Our aim is to tune the share of N replaced by As until the density of BN (zinc blende) equals 4.851 g/cm³ within 0.050 g/cm³, with every step computed using PBE in CP2K. A run is possible at each of 0, 25, 50, 75 and 100 %, and these are the only settings we can use.

The search opens with a run at 0 %, and the result is 3.449 g/cm³.

The first run already used a setting at one end of the available range, and its value came out too low. Only settings on one side of it are therefore left to try, so the search moves on to 25 %, which gives 4.242 g/cm³.

From the last two points, a straight line hits the target at about 44 %. Running at 50 %, as close as the settings allow, yields 4.737 g/cm³.

The previous step moved toward the target without reaching it. We therefore continue to 75 %, where the result is 4.995 g/cm³.

Between the neighbouring settings 50 % and 75 % the result passes the target of 4.851 g/cm³, but neither of them lands within the tolerance. The search therefore stops here, with 50 % as the closest setting at 4.737 g/cm³. Drawing a straight line between the two results, one would expect to hit the target at about 61 %.